Finding the thickness of a film with (100) faces at which GeO2 (rutile) reaches a target electron affinity

At which thickness of a film with (100) faces does the electron affinity of GeO2 (rutile) reach 5.7 eV, within 0.1 eV? Calculations with HSE06 in VASP 6.6.1 answer this. The structures used here come from an earlier relaxation with PBE. Runs can only be done at 4.5, 6.7, 9 and 11.2 Å. Nothing in between is available.

The search begins at 11.2 Å, with a result of 6.2 eV. With the first run at an extreme setting giving too high a value, there was only one way to go, and 6.7 Å was run next, giving 6.0 eV. The value moved toward the target without reaching it. Going further, to 4.5 Å, gives 5.8 eV. This meets the tolerance, which ends the search after three runs.